A screen of crystals of three elements by minimum direct gap

We looked for a crystal among 12 crystals of three elements whose minimum direct gap is 0.9 eV, with a tolerance of 0.1 eV. Each candidate was calculated in turn with r2SCAN in the unnamed code. All crystal structures come from an earlier relaxation with PBEsol. For every candidate the mean atomic mass is already known, and we list it here.

```
candidate         mean atomic mass (u)
GeSnTe2 (Cm)                       112
Si3Ge3N8 (P-6)                      30
Cd5Se2S3 (R3m)                      82
CuBiS2 (Pnma)                       84
Si2GeN4 (Pm)                        26
GeTe2O6 (P2_1/c)                    47
AlCuO2 (R-3m)                       31
Zr3HfO8 (R-3m)                      48
Mg3ZnO4 (Cmmm)                      25
GaBiO3 (C2/m)                       65
AlBiS3 (R3c)                        66
Hf3SnO8 (Pmm2)                      65
```

Among crystals of three elements, earlier results show that a smaller minimum direct gap is mostly found where the mean atomic mass is higher. This guided our choice.

First we calculated AlBiS3: 2.2 eV. The result is too high. CuBiS2, with a mean atomic mass of 84 u, is a candidate with a higher mean atomic mass, and it gives 0.9 eV. This matches 0.9 eV within the tolerance, so the search is over.